**Finding a crystal with a target effective electron mass among crystals that contain indium**

The question is which of 12 crystals that contain indium has an effective electron mass of 0.16 mₑ, within 0.01 mₑ. The effective electron mass was calculated for one candidate at a time, with LDA in GPAW 26.7.0. The geometries used here come from an earlier relaxation with PBEsol.

From earlier calculations, the minimum direct gap is already available for all candidates:

```json
[
  {"candidate": "AlGaIn2O6", "structure": "Cm", "minimum direct gap (eV)": 1.51},
  {"candidate": "Al2Ga3InP6", "structure": "P-4m2", "minimum direct gap (eV)": 1.32},
  {"candidate": "AlGaInN3", "structure": "P3m1", "minimum direct gap (eV)": 0.79},
  {"candidate": "AlInS3", "structure": "P6_3/mmc", "minimum direct gap (eV)": 1.04},
  {"candidate": "LiInO2", "structure": "R-3m", "minimum direct gap (eV)": 2.48},
  {"candidate": "Al2GaInO6", "structure": "Cm", "minimum direct gap (eV)": 2.83},
  {"candidate": "YAl2InO6", "structure": "P-3m1", "minimum direct gap (eV)": 2.95},
  {"candidate": "AlGa2InO6", "structure": "Cm", "minimum direct gap (eV)": 1.93},
  {"candidate": "ScInN2", "structure": "P3m1", "minimum direct gap (eV)": 1.20},
  {"candidate": "GaInO3", "structure": "R-3", "minimum direct gap (eV)": 1.88},
  {"candidate": "InAlN2", "structure": "Pmc2_1", "minimum direct gap (eV)": 1.38},
  {"candidate": "AlGa2In3P6", "structure": "C2", "minimum direct gap (eV)": 1.10}
]
```

Among crystals that contain indium, a larger minimum direct gap has generally gone together with a larger effective electron mass in earlier results. The selection here is guided accordingly.

1. For the first candidate, AlGa2InO6, the effective electron mass comes out as 0.24 mₑ.
2. That is too high, so the next candidate should have a smaller minimum direct gap: Al2Ga3InP6, at 1.32 eV. It gave 0.34 mₑ.
3. Contrary to the expected trend, Al2Ga3InP6 took the result further from the target. The minimum direct gap alone does not decide the outcome. Since the result is above the target, I chose a crystal with a smaller minimum direct gap, namely AlGaInN3 (0.79 eV), which gave 0.16 mₑ.

That matches the target of 0.16 mₑ, so this crystal is the one looked for.